In this example we ask which of 9 crystals that contain sulfur has a mean nearest-neighbour distance of 2.441 Å, within 0.007 Å. The mean nearest-neighbour distance is calculated for one candidate at a time, using PET-MAD-S 1.6+D3(BJ) in UPET. The following table lists the known mean atomic mass of each crystal.

```
candidate         mean atomic mass (u)
Al2CdS4 (I-4)                    42.09
InS (Pnnm)                       73.44
Al8Se7S (P3m1)                   50.04
Bi2TeSeS (R3m)                  131.32
Sb8Te3Se2S7 (Pm)                 86.96
CuBiS2 (I-42d)                   84.16
Mo2Se3S (P2/m)                   76.81
As4Se3SI4 (Pm)                   89.69
ZnSnS3 (R3c)                     56.05
```

Within crystals that contain sulfur, earlier results show that the mean nearest-neighbour distance is mostly larger when the mean atomic mass is higher. This observation guides the choice that follows.

1. We begin with Sb8Te3Se2S7. Its mean nearest-neighbour distance comes out as 2.583 Å.
2. Because this is too high, the next run is for InS, a crystal with a lower mean atomic mass (73.44 u). It yields 2.517 Å.
3. A linear estimate from the last two results suggests a mean atomic mass of roughly 57.87 u. Among those left, ZnSnS3 is the nearest, at 56.05 u. Its result is 2.438 Å.

With this result we have found the crystal we were looking for, and no further candidates need to be examined.